# Searching crystals that contain oxygen for a given shear modulus

Target: a shear modulus of 52 GPa, with a tolerance of 3 GPa, from a pool of 11 crystals that contain oxygen. We calculate candidates one by one with SevenNet-l3i5 in SevenNet 0.13.0.

The table shows the formation energy of every candidate, taken from earlier calculations.

| candidate | formation energy (eV/atom) |
|---|---|
| TiIn3O6 (R3) | −1.8608 |
| NaLaSi2O6 (P4/mmm) | −2.6499 |
| KLaHf2O6 (P4/mmm) | −3.2964 |
| ZnCdCu2O4 (P4/mmm) | −0.6838 |
| KBrO4 (I4_1/a) | −0.3941 |
| Sr2AgAuO4 (C2/m) | −1.5330 |
| HfTi2SiO8 (Pmmm) | −2.9169 |
| La3GaO (Pm-3m) | −1.4260 |
| CaHf2O5 (Cmcm) | −3.4413 |
| TiSiO4 (R-3m) | −2.9083 |
| Nb8Ag2O21 (C2/m) | −2.2510 |

Earlier results for crystals that contain oxygen show that those with a higher formation energy mostly have a lower shear modulus. We use this to choose the next candidate.

We start with Sr2AgAuO4: 29 GPa.

Too low, which points to a lower formation energy. Nb8Ag2O21, at −2.2510 eV/atom, gives 55 GPa.

This is the crystal we were after, found after two runs.